We calculate the lattice parameter a of SrCaAl2O6 (P4/mmm) with PBE in VASP 6.6.1 at several values of the pressure, and stop when it reaches 5.309 Å within 0.005 Å. We restrict the search to 0, 3, 6 and 9 GPa, since the setup allows runs at these settings only.

Our first run uses 0 GPa and returns 5.370 Å. The result so far is too high. Since pressure usually shortens the lattice parameters, the search moves to 3 GPa, which gives 5.336 Å.

Drawing a straight line through the last two results, we expect the target at about 5.4 GPa. The closest setting we can use is 6 GPa, which gives 5.306 Å. This lies within the tolerance, and the search closes after three runs.

We list the runs from this report in the table below, keeping the order in which they were made.

\begin{tabular}{lr}
\hline
pressure (GPa) & a (Å) \\
\hline
0 & 5.370 \\
3 & 5.336 \\
6 & 5.306 \\
\hline
\end{tabular}